Which of the crystals of two elements has the wanted density

The task is to find, among 14 crystals of two elements, a crystal with a density of 3.006 g/cm³, within 0.100 g/cm³. We calculate the density for one candidate after another, with PBE+D3 in SIESTA. The table below lists the mean atomic mass of each candidate, which is already known.

```
candidate	mean atomic mass (u)
ZnTe (zinc blende)	96.5
B6Sb (R-3m)	26.7
BeO (wurtzite)	12.5
SiS2 (P2_1/c)	30.7
GaSe (P6_3mc)	74.3
GeO2 (P4_2/mnm)	34.9
AuBr (P4_2/ncm)	138.4
AlN (zinc blende)	20.5
BaO2 (I4/mmm)	56.4
CuBr (zinc blende)	71.7
GaS (P6_3mc)	50.9
ZnS (wurtzite)	48.7
SnC (zinc blende)	65.4
TeSe (C2)	103.3
```

In earlier results for crystals of two elements, crystals whose mean atomic mass is higher mostly have a density that is higher. This gives us a reasonable order in which to try the candidates.

The first candidate is BaO2, and its density comes out as 5.542 g/cm³. Since the value is too high, the next candidate should have a lower mean atomic mass. We take BeO, with 12.5 u, which gives 2.998 g/cm³. With this, the target of 3.006 g/cm³ is met, and the search among the crystals ends.